### Which of the films with (10-11) faces has the required ionisation energy

Exercise: which of 9 films with (10-11) faces has an ionisation energy of 5.28 eV, within 0.10 eV? The ionisation energy is calculated one candidate at a time with r2SCAN in the unnamed code.

The mean nearest-neighbour distance of each candidate is known from earlier calculations and is listed below.

| candidate | crystal structure | film | mean nearest-neighbour distance (Å) |
|---|---|---|---|
| ZrGe2O6(10-11) | P-31m | 12.4 Å | 1.87 |
| Li2Nb2SeO5(10-11) | – | 9 Å, Se at the surface | 1.96 |
| CoAs2O6(10-11) | P-31m | 9.1 Å | 1.82 |
| CaSnO3(10-11) | R-3 | 13.6 Å | 2.07 |
| SnSb2Te2S2(10-11) | R-3m | 3.5 Å | 2.66 |
| KSbO3(10-11) | R-3 | 13.6 Å | 2.09 |
| MgZn2N2(10-11) | P-3m1 | 5.1 Å | 2.07 |
| SrTa2O6(10-11) | P-31m | 10.4 Å | 1.97 |
| ScInO3(10-11) | R-3 | 13.2 Å | 2.04 |

Earlier results for films with (10-11) faces show that those with a larger mean nearest-neighbour distance mostly have a lower ionisation energy. This guides the choice of the next candidate. Start with ZrGe2O6(10-11). The result is 7.38 eV. The value exceeds the target, so the choice moves to a larger mean nearest-neighbour distance. KSbO3(10-11) (2.09 Å) gives 5.03 eV. This is too low, so a crystal with a smaller mean nearest-neighbour distance is tried next: ScInO3(10-11), whose mean nearest-neighbour distance is 2.04 Å. It gives 6.34 eV. This result is too high. A crystal with a larger mean nearest-neighbour distance is tried next. That is CaSnO3(10-11), with a mean nearest-neighbour distance of 2.07 Å. It gives 5.25 eV. The result meets the target of 5.28 eV, so this is the crystal that was looked for.